The aim is to find, among 12 crystals of two elements, one with a mean nearest-neighbour distance of 1.95 Å (tolerance 0.05 Å). Candidates are calculated one by one using PET-MAD-S 1.6 in UPET.

Known values of mean atomic mass for all candidates:

| candidate | structure | mean atomic mass (u) |
|---|---|---|
| KBr | rock salt | 59.5 |
| NaC | Immm | 17.5 |
| AlIn6 | C2/m | 102.3 |
| B13N2 | R-3m | 11.2 |
| CdF2 | fluorite | 50.1 |
| Ta2V | I4/mmm | 137.6 |
| ZrAl | P4/mmm | 59.1 |
| PbSb | P6/mmm | 164.5 |
| OsGe | P2_13 | 131.4 |
| AlAg | Pmma | 67.4 |
| HfO2 | P2_12_12 | 70.2 |
| CoB | Pnma | 34.9 |

Among crystals of two elements, a higher mean atomic mass has mostly gone with a larger mean nearest-neighbour distance in earlier results. The search used this as a guide.

1. A first calculation for HfO2 returns 2.06 Å.
2. To bring the value down, a candidate with a lower mean atomic mass is needed. KBr, whose mean atomic mass is 59.5 u, gives 3.31 Å.
3. Contrary to the rule of thumb, KBr ended up further from the target. Evidently mean atomic mass is not all that counts. The search goes on. As the result exceeds the target, the next candidate has a lower mean atomic mass. B13N2 (11.2 u) yields 1.60 Å.
4. Draw a straight line through the last two results. It reaches the target near a mean atomic mass of 21.1 u. The closest remaining candidate is NaC (17.5 u), and it gives 1.93 Å.

As this is close enough to the target of 1.95 Å, no further crystals were examined.